For AlBAs2 (R3m), we seek the biaxial strain in the (0001) plane giving a mean nearest-neighbour distance of 2.1742 Å, with a tolerance of 0.0009 Å, from PBEsol calculations carried out in Quantum ESPRESSO 7.5. Calculations are available only at -0.8, 0, +0.8 and +1.6 %.

At 0 %, the first calculation yields 2.1804 Å.

It is known that stretching a crystal usually moves its atoms apart. As the result was too high, the search moved to -0.8 % and obtained 2.1742 Å. With this, the search for 2.1742 Å is complete after two runs.